Objective: find the strain along [1-100] under uniaxial stress at which the volume per atom of Sc2GaInO6 (R3) reaches 11.54 Å³, within 0.01 Å³. Method: r2SCAN calculations in the unnamed code. Runs are available only at the following settings: -1.5, 0, +1.5 and +3 %.

A first calculation at 0 % returns 11.43 Å³. Stretching a crystal usually gives it more volume. With the value too low, this points to +1.5 % as the next setting. Result: 11.49 Å³.

A straight line through the last two runs reaches the target at about +2.7 %. The nearest available setting is +3 %, which gives 11.54 Å³. 11.54 Å³ at +3 % is within tolerance. The search is complete.